The question here is at which strain along [001] under uniaxial stress the uniaxial stress of Sr2ZrRuO6 (I4/m) reaches 2.39 GPa, within 0.60 GPa. Calculations with PBE in VASP are used to answer it. Only the settings -2, -1, +1 and +2 % can be used for the calculations.

The first run, at −2 %, gives −6.16 GPa. With the result too low, the choice of the next setting follows from the fact that more stretching needs more tensile stress. Running +1 % gives 2.63 GPa.

With this result inside the tolerance, the search for 2.39 GPa is complete after two runs. Interpolation between the runs puts the exact value of 2.39 GPa at about +0.92 %.